The lattice parameter a of MgF2 (rutile) should come to 4.54 Å, within 0.01 Å. Runs with PBEsol+D3(BJ) in GPAW 26.7.0 search for the pressure that gives it. Settings are limited to 0, 2.5, 5 and 10 GPa.

The first run, at 0 GPa, gives 4.61 Å.
The value so far is too high. Since pressure usually shortens the lattice parameters, the next run uses 5 GPa, which gives 4.54 Å.
With this result inside the tolerance, the search is complete.